Calculations with r2SCAN in VASP 6.6.1 are used to answer one question: at which strain along [110] under uniaxial stress does C (diamond) reach a volume per atom of 5.57 Å³, within 0.01 Å³? The choice is restricted. Runs are possible at -2.4, -1.6, -0.8 and 0 %, and not at values in between.

A first calculation at 0 % gives 5.66 Å³.

Here the result is too high. Since stretching a crystal usually gives it more volume, we can tell where to look rather than guess. The next run uses -1.6 %, and it yields 5.58 Å³. The result lies within the tolerance, so no further runs are needed.